This memo reports a search for the biaxial strain in the (001) plane at which TiPt3 (Cu3Au type) has a strain normal to the plane of 1.21 %, to within 0.30 %. All runs use AM05 in SIESTA. Only the following settings can be checked: -2.4, -1.2, +1.2 and +2.4 %.

Starting at +1.2 % yields −1.31 %.

The value so far is too low. Since a crystal that is stretched in a plane usually gets thinner across it, the next run moves to −1.2 %, which gives 1.30 %. The result meets the target (1.21 %) within tolerance. Search complete.